I searched for the biaxial strain in its plane at which the calculated ionisation energy of CrGeTe3 (single layer) equals 5.029 eV within 0.020 eV. All runs used PBEsol in VASP 6.6.1. I could run the calculations only at the following settings: -1.2, 0, +1.2 and +2.4 %.

At 0 %, the first calculation yielded 4.872 eV. Too low a value and no indication of direction led to a second run, at -1.2 %, which yielded 4.699 eV. A linear estimate from the last two results puts the target near +1.1 %. I used the closest available setting, +1.2 %, which gave 5.032 eV. Since this value lies within the tolerance, no further runs were needed, and the search took three runs in total.

The complete sequence of runs is given below.

| strain (%) | ionisation energy (eV) |
|---|---|
| 0 | 4.872 |
| -1.2 | 4.699 |
| 1.2 | 5.032 |